Here we search for the strain along [0001] under uniaxial stress that gives GaN (wurtzite) a mean nearest-neighbour distance of 1.944 Å, with a tolerance of 0.001 Å, by running PBEsol calculations in Quantum ESPRESSO 7.5. Runs are available at -1.6, -0.8, 0, +0.8 and +1.6 % and at no other settings.

To begin, we try 0 %. The result is 1.946 Å. Our current value is too high. Because stretching a crystal usually moves its atoms apart, the next run uses -0.8 %, and the result is 1.944 Å. This result is close enough to the target, so the search stops after two runs.